Using SevenNet-l3i5 in SevenNet 0.13.0, we vary the biaxial strain in the (001) plane for GeSnO4 (Cmmm) until its maximum zone-centre phonon frequency without LO shift comes to 720.48 cm⁻¹, within 2.00 cm⁻¹. The set of possible settings is limited to 0, +1, +2 and +3 %.

Starting at 0 %, we get 751.02 cm⁻¹.

Starting from an extreme setting gave a value that is too high. That leaves settings on one side only, and the next run, with +2 %, gives 720.54 cm⁻¹.

This meets the target of 720.48 cm⁻¹ within the tolerance, so no further runs are needed. In total the search took two runs.